We look for the pressure at which the mean nearest-neighbour distance of GePb3 (P-4m2) reaches 2.8507 Å within 0.0040 Å, and answer this with PBE calculations in VASP. Calculations are possible at 0, 1, 2 and 3 GPa and at no intermediate or further settings.

At 0 GPa, the first run yields 2.8808 Å. The value so far is too high. Since pressure usually brings the atoms closer together, the next run moves to 1 GPa, which gives 2.8509 Å. With this value inside the tolerance, no further run is needed.